The task is to find the pressure at which Ta2O5 (C2/c) has a minimum direct gap of 3.485 eV, to within 0.008 eV. The calculations use SOGGA in VASP 6.6.1. The crystal structures were relaxed with r2SCAN before these calculations. The choice of settings is limited to 0, 3, 6 and 9 GPa.

We start at 0 GPa and obtain 3.323 eV. The first result, taken at an end of the range, was too low. This leaves only one direction open. Running with 6 GPa gives 3.489 eV. The value is close enough to the target, so the search ends after two runs. An interpolation between the runs places exactly 3.485 eV at about 5.86 GPa.